Among 16 crystals of space group R-3m, the search is for one with a density of 7.49 g/cm³ within 0.30 g/cm³, using PBEsol calculations in Quantum ESPRESSO, one candidate at a time.

For every candidate, the known mean atomic mass is given in the following table.

| candidate | mean atomic mass (u) |
|---|---|
| SnPb4Se5 | 134.2 |
| GaAs | 72.3 |
| LiAu3O2 | 105.0 |
| Mg | 24.3 |
| BaZn | 101.4 |
| TaGaO2 | 70.7 |
| Ti2TaB6 | 37.9 |
| GaP | 50.3 |
| Al2NiAg | 55.1 |
| MgZrN2 | 35.9 |
| CsKCl2 | 60.7 |
| Ba2TaSnO6 | 67.0 |
| YOF | 41.3 |
| PbSnS2 | 97.5 |
| GaIr | 131.0 |
| GaSb | 95.7 |

For crystals of space group R-3m, earlier results point to a link: a higher mean atomic mass usually comes with a higher density. The search uses this as a guide. The first candidate is TaGaO2, with a density of 9.22 g/cm³. This is too high, so a crystal with a lower mean atomic mass is next: Al2NiAg, with 55.1 u. It gives 6.47 g/cm³. From a linear estimate through the last two results, the target lies near a mean atomic mass of 60.9 u. The closest remaining candidate is CsKCl2, at 60.7 u, which gives 2.86 g/cm³. The result for CsKCl2 moved away from the target, against the rule of thumb, so the mean atomic mass is not all that counts. The search continues. Since the result is below the target, the next candidate has a higher mean atomic mass. The choice is Ba2TaSnO6 (67.0 u), which gives 7.48 g/cm³. Here the search stops, since this crystal meets the target within the tolerance.